This study searches 13 films that contain zirconium for a surface energy of 1.76 J/m² within 0.10 J/m². Each candidate is evaluated in turn with PET-OMAD-S as implemented in UPET. The mean nearest-neighbour distance of each candidate, known from earlier calculations, is listed below.

```
candidate,crystal structure,film,mean nearest-neighbour distance (Å)
Zr2HfN3(001),Immm,4.8 Å,2.200
SrZrAl2Ge2(010),Imm2,8.5 Å,2.637
ZrHfN(100),Pmn2_1,6.5 Å,2.117
ZrTiN2(11-20),R-3m,7.8 Å,2.062
ZrHfC2(10-10),R-3m,4.7 Å,2.153
Zr2SnC(11-20),P6_3/mmc,5.0 Å,2.390
ZrMoN2(11-20),P-6m2,4.5 Å,2.033
Zr3Ta2C5(100),R-3m,8.4 Å,2.134
ZrSi2(001),Cmcm,9.2 Å,2.524
ZrWSi2Ge2(010),Amm2,4.8 Å,2.566
ZrTi2C(11-20),P6_3/mmc,4.5 Å,2.249
ZrTiN(010),Cmmm,11.5 Å,2.121
Zr5CN4(100),C2/m,4.7 Å,2.090
```

Previous results for films that contain zirconium reveal an inverse correlation: those with a larger mean nearest-neighbour distance mostly exhibit a lower surface energy. This informs the order of evaluation.

1. We begin with ZrTi2C(11-20), for which the surface energy is 2.32 J/m².
2. Since the result lies above the target, the next candidate should have a larger mean nearest-neighbour distance. The choice is Zr2SnC(11-20) (2.390 Å), giving 2.07 J/m².
3. The last two results, joined by a straight line, point to a mean nearest-neighbour distance of about 2.565 Å. Among the candidates left, ZrWSi2Ge2(010) is nearest, with 2.566 Å, and gives 1.38 J/m².
4. A linear estimate from the last two results suggests that the target corresponds to a mean nearest-neighbour distance near 2.469 Å. The nearest remaining candidate is ZrSi2(001), with 2.524 Å, which yields 1.72 J/m².

This crystal thus satisfies the target, and the search ends after four runs in total.